The biaxial strain in the (001) plane at which the in-plane stress of SnSiO4 (Pc) comes to −0.66 GPa, within 0.10 GPa, is sought. Calculations were performed with LDA in VASP 6.6.1. No settings other than -2, -1, +1 and +2 % were considered in the calculations.

At −2 %, the first run yields −1.26 GPa. The next run used +1 %, which gave 0.62 GPa. This setting was chosen on the side indicated by physics, since more stretching needs more tensile stress and the preceding value was too low. By a linear estimate from the last two runs, the target lies at about −1.0 %. The run is made at the nearest available setting, −1 %, and gives −0.63 GPa. The deviation from the target is within the tolerance. The search was therefore closed.